Among 9 crystals of space group Imm2, a crystal with a minimum direct gap of 1.5 eV, within 0.1 eV, is sought. Candidates are calculated one after the other with LDA in GPAW 26.7.0. For each candidate, the volume per atom has been determined in earlier calculations. These values are collected in the table below.

```
candidate,volume per atom (Å³)
ZnCdHgS3,22.15
In3AsP2,25.41
ScAlGaN3,9.49
SiGe,20.94
Ga3AsP2,20.78
Ga3SbAsP,23.19
Si4GeSn,22.16
Li2Bi2Se3S,22.39
AlIn2Sb3,31.50
```

The selection is guided by a trend seen in earlier results for crystals of space group Imm2: where the volume per atom is larger, the minimum direct gap is mostly smaller. A first calculation was made for In3AsP2, giving 0.3 eV. The value is too low. The search moves to a smaller volume per atom. For ScAlGaN3, with 9.49 Å³, the result is 2.1 eV. The last result lies above the target, which points to a crystal with a larger volume per atom. Ga3AsP2, at 20.78 Å³, produces 1.3 eV. At this stage the search is considered complete, with no crystal found. The results so far, read together with the search rule, point to a volume per atom between 9.49 Å³ and 20.78 Å³. No untried candidate is located in that range. Of all the results, the one for Ga3AsP2 came closest, at 1.3 eV. The total effort amounted to three runs.